We look for a band gap of 2.45 eV, within 0.10 eV, among 15 crystals of space group Cmmm. The candidates are calculated one after the other with SCAN, run in VASP.

The formation energy of each candidate has been calculated before. These results are collected below.

```
candidate	formation energy (eV/atom)
AlWSe4	-0.3044
TiGeO4	-2.6372
Si2SnPbO8	-2.0230
HfGeO4	-2.8098
HfSi2SnO8	-2.7688
HfSiO4	-3.2463
Si2GeSnO8	-2.3283
Cs2PbPBr	-0.7294
Sc2AlInN4	-1.3489
Sc3InN4	-1.6198
SiPbO4	-1.7243
SrMgC4	0.1094
Ag2PbPBr	0.0539
TaAg	0.3469
ZrGeO4	-2.7322
```

Among crystals of space group Cmmm, a higher formation energy has mostly gone with a smaller band gap in earlier results. This helps us decide which candidate to try. We begin with Si2SnPbO8. Its band gap comes out as 1.38 eV. That is too low, so next we pick a crystal with a lower formation energy: HfSiO4, at -3.2463 eV/atom. It gives 2.43 eV. That value is near enough to the target, and we stop here with this crystal.